The question here is which pressure gives BeO (wurtzite) a lattice parameter a of 2.6729 Å, to within 0.0020 Å. Calculations with PBEsol, run in VASP 6.6.1, are used to answer it. Within this protocol, a run can be made at each of 0, 3, 6 and 12 GPa, and at no setting outside this list.

Starting at 0 GPa, the result is 2.6960 Å. The present result is too high, and pressure usually shortens the lattice parameters. This points to 3 GPa as the next setting. There the value comes out at 2.6839 Å.

The last two runs, joined by a straight line, point to roughly 5.7 GPa. The closest setting that can be used is 6 GPa, and it yields 2.6723 Å. This value satisfies the tolerance, so the protocol stops at this point.